**Finding the biaxial strain in the (100) plane that gives CoNiPt2 (Pmmm) the wanted volume per atom**

So here's the problem: for CoNiPt2 (Pmmm), what biaxial strain in the (100) plane gives a volume per atom of 13.22 Å³, to within 0.05 Å³? We'll work it out with PET-OMat-S calculations in UPET 0.3.1. Runs exist for -1.5, 0, +1.5 and +3 %. Those are the only settings we can pick from.

Our first setting is 0 %, and it gives 13.37 Å³.

The value so far is too high. We know that stretching a crystal usually gives it more volume, so the next setting should lie on the side that corrects this. That points to -1.5 %, which gives 13.11 Å³.

Between -1.5 % and 0 % there is no other setting to try, and the target of 13.22 Å³ lies between their results. Neither is within the tolerance. The best we have is -1.5 %, with 13.11 Å³. A straight-line interpolation suggests the target would sit near -0.9 %.